# Reaching a chosen minimum direct gap in WMoTe4 (single layer) by adjusting the biaxial strain in its plane

Using GPAW 26.7.0 at the PBEsol level, we search for the biaxial strain in its plane that brings the minimum direct gap of WMoTe4 (single layer) to 0.99 eV within 0.01 eV. We considered exclusively the values -1.2, 0, +1.2 and +2.4 %.

The first run, at +1.2 %, gives 1.09 eV. The value exceeds the target. Since a single run gives no direction, we try 0 % next, obtaining 1.18 eV. Linear estimation from the last two points suggests about +2.5 %, so +2.4 % is run next, yielding 0.99 eV. This lies within the tolerance of the target, so the search ends after three runs.